Calculations with PBE in Quantum ESPRESSO are used to find the pressure at which the volume per atom of CaMgC2O6 (R-3) equals 10.17 Å³ within 0.06 Å³. Only the settings 0, 4, 8 and 12 GPa are available for calculation, and no values in between can be run.

A first run at 0 GPa yields 11.05 Å³.
It is known that pressure lowers the volume per atom. Because the current value is too high, the next run used 8 GPa and obtained 10.20 Å³.
Since the result is within the tolerance, the search ends.